This section determines the share of Cd replaced by Mg at which the maximum zone-centre vibration frequency of CdTe (wurtzite) reaches 256.55 cm⁻¹, within 3.00 cm⁻¹. The answer is obtained from PET-OMAD-S calculations in UPET 0.3.1. The available runs are restricted to the settings 0, 25, 50, 75 and 100 %.

The initial run is made at 25 % and gives 249.26 cm⁻¹.

This is below the target, and a single run does not show in which direction to move. A second run is therefore made at 50 %. It gives 257.99 cm⁻¹. This meets the target within the tolerance, and the search is concluded.